### Finding the pressure that gives Li2O (antifluorite) a chosen band gap

The band gap of Li2O (antifluorite) should come to 7.467 eV, within 0.010 eV. The question is which pressure achieves this. Runs with PBE0@PBE in GPAW are used to find out. Before these calculations, the structures had been relaxed with PBEsol. The search is limited to 0, 2.5, 5 and 10 GPa. Runs cannot be made at any other setting.

The opening run uses 2.5 GPa. It yields 7.412 eV. The value is too low. With only one run, the right direction is unclear. The second run, at 10 GPa, gives 7.569 eV. A linear estimate from the last two runs points to about 5.1 GPa. The closest setting that can be used is 5 GPa. The result there is 7.471 eV. This is within the tolerance. The search ends.